We look among 9 crystals of space group Cm for one whose minimum direct gap equals 0.959 eV to within 0.100 eV. Each candidate in turn receives a PBE+D3(BJ) calculation in Quantum ESPRESSO.

We know the mean atomic mass of all candidates in advance, as the table below shows.

| candidate | mean atomic mass (u) |
|---|---|
| LiAlBr2Cl2 | 44 |
| InBi2SbS6 | 85 |
| AlCuBr2Cl2 | 54 |
| AlAuBr2Cl2 | 76 |
| ZnCdBr2Cl2 | 68 |
| AlGa2InS6 | 47 |
| GaIn3Se3S | 85 |
| AlAgBr2Cl2 | 61 |
| In6TeSe4S | 97 |

The choice of the next candidate follows a trend seen in earlier results for crystals of space group Cm: a higher mean atomic mass mostly comes with a smaller minimum direct gap.

For ZnCdBr2Cl2, our first candidate, the calculation yields 3.287 eV. The value lies above the target. We therefore choose In6TeSe4S, with a higher mean atomic mass of 97 u, and obtain 0.758 eV. Since the result falls short of the target, the next candidate has a lower mean atomic mass. We take InBi2SbS6 (85 u) and find 0.895 eV. This crystal matches the target 0.959 eV and ends the search after three runs.